We ask which of 9 crystals that contain bismuth has a formation energy of -2.0573 eV/atom, within 0.0900 eV/atom, and calculate the formation energy one candidate at a time with LDA in the unnamed plane-wave code.

Previous calculations supply the mean nearest-neighbour distance for each candidate, listed here.

| candidate | mean nearest-neighbour distance (Å) |
|---|---|
| Cu3Au3Bi2 (Amm2) | 2.6591 |
| Li2NbBiO6 (P4/m) | 2.0507 |
| Li2BiAsO6 (P4/m) | 1.9541 |
| GaBi (NiAs type) | 2.9292 |
| ZnBi (Pbca) | 2.6375 |
| ScAl2BiO6 (P4/mmm) | 1.9588 |
| TaSn2BiO6 (I4/m) | 2.1134 |
| Sc3BiTe5Se (Cm) | 2.7775 |
| CaBiAsO6 (P312) | 1.9268 |

Among crystals that contain bismuth, a larger mean nearest-neighbour distance mostly goes with a higher formation energy, according to earlier results. The search uses this to pick the next candidate. For Sc3BiTe5Se, the first candidate, we obtain a formation energy of -0.9045 eV/atom. Since the value lies above the target, we choose a smaller mean nearest-neighbour distance and calculate TaSn2BiO6 (2.1134 Å), which gives -1.8763 eV/atom. A linear estimate from the last two results suggests a mean nearest-neighbour distance of about 1.9897 Å. Among those left, ScAl2BiO6 is nearest, at 1.9588 Å. Its result is -2.8102 eV/atom. A linear estimate from the last two results suggests a mean nearest-neighbour distance of about 2.0834 Å. Among those left, Li2NbBiO6 is closest with 2.0507 Å. Its result is -2.0061 eV/atom. The search therefore ends with this crystal after four runs.